### Biaxial strain in the (0001) plane as a handle on the volume per atom of GeSn (R-3m)

So, for GeSn (R-3m), we're looking for the biaxial strain in the (0001) plane where the volume per atom comes out at 29.608 Å³, within 0.070 Å³. Each run is an r2SCAN calculation in VASP 6.6.1. Our options for the calculation are 0, +1, +2 and +3 %. Any answer has to be one of these.

We start at +2 % and get 30.011 Å³. So far the result is too high. We know that stretching a crystal usually gives it more volume. That points us to +1 %, which comes out at 29.573 Å³. So we are within the tolerance of the target and can stop here.